Using PET-OMAD-S in UPET 0.3.1, we search for the biaxial strain in the (100) plane at which the density of Si3Ge (P-4m2) equals 3.00 g/cm³ within 0.01 g/cm³. The settings you can choose from are 0, +1.2, +2.4 and +3.6 %, and nothing in between can be run.

Starting at +2.4 %, we obtain 3.05 g/cm³. So far the value is too high. Since stretching a crystal usually lowers its density, the next run uses +3.6 %, which gives 3.00 g/cm³. The result is within the tolerance, and the search is finished after two runs.